## Target minimum direct gap: candidates from crystals of three elements

Aim: find among 14 crystals of three elements one whose minimum direct gap is 0.90 eV, within 0.10 eV. Candidates are run one by one with LDA in VASP 6.6.1.

For each candidate, the formation energy from previous calculations is listed below.

| candidate | structure | formation energy (eV/atom) |
|---|---|---|
| Al5InN6 | P4/mmm | -1.24 |
| K3NaS2 | Fd-3m | -0.98 |
| ZrSi5N8 | I-4 | -1.32 |
| CdPbSe2 | P3m1 | -0.36 |
| Al3InN4 | Pm-3m | -0.99 |
| Sc5InN6 | P-3m1 | -1.92 |
| Na2Zn3Te4 | P-43m | -0.40 |
| Sr2HN | R-3m | -0.87 |
| VSbC2 | R3m | 0.85 |
| Si2GeN4 | R3m | -1.04 |
| K2Ge2Se5 | C2/c | -0.65 |
| MgSiO3 | C2/c | -3.20 |
| TaNbO5 | Pmc2_1 | -2.99 |
| Si3GeO8 | P3 | -2.79 |

The choice is steered by earlier results for crystals of three elements, in which formation energy and minimum direct gap mostly move in opposite directions, a higher formation energy going with a smaller minimum direct gap.

We begin with Al5InN6. Its minimum direct gap is calculated as 3.57 eV. Since that is too high, VSbC2 is run next for its higher formation energy (0.85 eV/atom). It gives 0.86 eV. This crystal meets the target of 0.90 eV, so no further candidates need checking.